A search among crystals that contain gallium for a given band gap

Which of 8 crystals that contain gallium has a band gap of 0.56 eV, within 0.04 eV? The band gap is calculated with TPSS in VASP, one candidate at a time. Lattice parameters and atomic positions were fixed at the values from a PBEsol relaxation.

The mean atomic mass of each candidate, known beforehand, is listed here.

```
candidate   structure  mean atomic mass (u)
Ga3AlAs4         P3m1                 66.98
GaSb         wurtzite                 95.74
AlGaIn2Se6         R3                 80.02
GaAlAs2           R3m                 61.64
Al3GaO6            R3                 24.67
Ga2CuAgSe4        I-4                 78.34
Al3Ga2BSb6         Cm                 80.15
GaInBi2           R3m                150.63
```

Earlier results for crystals that contain gallium show that those with a higher mean atomic mass mostly have a smaller band gap. This guides the choice of candidates. For Al3GaO6, the first candidate, the band gap comes out at 4.97 eV. That is too high, so a crystal with a higher mean atomic mass comes next: GaInBi2, with a mean atomic mass of 150.63 u. It gives 0.00 eV. The result falls short of the target. Moving to a lower mean atomic mass, we take Al3Ga2BSb6 (80.15 u), which gives 0.77 eV. Linear estimate from the last two results: a mean atomic mass of about 99.37 u. Nearest remaining candidate: GaSb (95.74 u). Result: 0.18 eV. Based on the results so far and the search rule, the wanted crystal should have a mean atomic mass between 80.15 u and 95.74 u. None of the untried candidates lies in this range. The closest result was that of Al3Ga2BSb6, at 0.77 eV.